Searching crystals that contain titanium for a given mean nearest-neighbour distance

Out of 12 crystals that contain titanium, we want the one with a mean nearest-neighbour distance of 2.76 Å, give or take 0.03 Å. Each candidate gets its own MACE-MPA-0 run in MACE.

For each candidate we already know the mean atomic mass. Here it is:

```
candidate,structure,mean atomic mass (u)
ZrTiSe4,Pmmn,75.8
Ti2NbN3,Cmmm,38.4
KTi2BiO6,C2/m,44.0
TiCu9Pt2,P4/mmm,84.2
LaTiO3,I4/mcm,47.0
ZrHfTiSiO8,Pmm2,39.5
NaLiTi4O8,F-43m,25.0
ScTi3N4,Cmmm,30.6
TiVSi2Ge2,C2,50.0
Ti5NiPd2Si8,Pm,46.0
TiNbGa2,Pmmm,70.1
ZrTi3Se8,Cmmm,72.2
```

For crystals that contain titanium, a higher mean atomic mass mostly goes with a larger mean nearest-neighbour distance. That is what earlier results show. So it guides our choice. Start with NaLiTi4O8. It comes out at 2.03 Å. The value is too low, so we move to a higher mean atomic mass. We take TiNbGa2 (70.1 u) and get 2.77 Å. That is within the tolerance of the target. So we have found it, after two runs.